## Finding the biaxial strain in the (001) plane that gives MgGa2O4 (spinel) the in-plane stress we want

To find the biaxial strain in the (001) plane at which the in-plane stress of MgGa2O4 (spinel) comes to −4.0 GPa (within 0.4 GPa), I did a series of PBE calculations with VASP. For the setting itself, the options are limited to -2, -1, +1 and +2 %.

The run at −1 % came first, with −2.0 GPa. With the current value too high, and given that more stretching needs more tensile stress, the sensible next step was −2 %. It produced −4.2 GPa. Since that falls inside the tolerance, no further runs were needed. In total it took two runs.